Which of 10 films that contain oxygen has an electron affinity of 4.468 eV, within 0.100 eV? The electron affinity is calculated for one candidate at a time, with LDA in SIESTA. All calculations were performed on structures previously relaxed with PBEsol. Listed below, for each candidate, is the band gap as obtained in earlier calculations.

\begin{tabular}{lrrr}
\hline
candidate & crystal structure & film & band gap (eV) \\
\hline
Na2SO4(010) & Fddd & 7.3 Å & 4.228 \\
Ag2CO3(001) & P2\_1/m & 14.8 Å & 0.794 \\
NbAlO4(010) & Pnc2 & 11.5 Å & 2.864 \\
ScInO3(0001) & R-3 & 19.2 Å & 3.024 \\
ScGaO3(11-20) & R3c & 10.3 Å & 3.101 \\
Ta2O5(010) & Pmmn & 13.0 Å & 0.744 \\
Mg4ZnO5(010) & Immm & 4.2 Å & 2.945 \\
Y2Si2O7(110) & C2/m & 5.4 Å & 3.705 \\
HfTiO4(010) & Pc & 4.9 Å & 3.352 \\
SiO2(110) & rutile & 5.9 Å & 4.038 \\
\hline
\end{tabular}

Among films that contain oxygen, a larger band gap has mostly been found together with a smaller electron affinity in earlier results, and the selection was guided accordingly.

For the first candidate, Ag2CO3(001), a value of 5.599 eV is found. A crystal with a larger band gap is required, as the last value is too high. Mg4ZnO5(010), whose band gap is 2.945 eV, yields 2.271 eV. Since the value is too low, a candidate with a smaller band gap is chosen. NbAlO4(010) (2.864 eV) gives 4.564 eV. The target of 4.468 eV is matched within the tolerance by this crystal, and the search was closed after three runs.